**Determination of the strain along [001] under uniaxial stress that yields a prescribed transverse strain in MgO (rock salt)**

For MgO (rock salt), the strain along [001] under uniaxial stress giving a transverse strain of 0.269 % within 0.050 % is searched for, using PET-OMAD-S as implemented in UPET. The settings considered here are restricted to -2, -1, +1 and +2 %.

The search is begun at -2 %, where 0.518 % is found.

It is known that a crystal that is stretched in one direction usually shrinks across it. With the current value too high, the calculation was therefore repeated at -1 %, which yielded 0.254 %. This lies within the tolerance, and the search was concluded after two runs.